## Finding the pressure that gives WB (Cmcm) a chosen volume per atom

We searched for the pressure that gave WB (Cmcm) a volume per atom of 10.117 Å³, within 0.030 Å³. The calculations used r2SCAN in VASP. The answer had to come from runs at 0, 5, 10 and 20 GPa. Those were the only settings allowed.

The search began at 0 GPa, which gave 10.375 Å³. We had a value that was too high. The physics was clear: pressure lowers the volume per atom. So 5 GPa came next. Its result was 10.235 Å³. From the last two runs, a straight line gave about 9.2 GPa. We took 10 GPa, the closest available. It gave 10.104 Å³. The result was close enough to the target of 10.117 Å³. The search ended after three runs.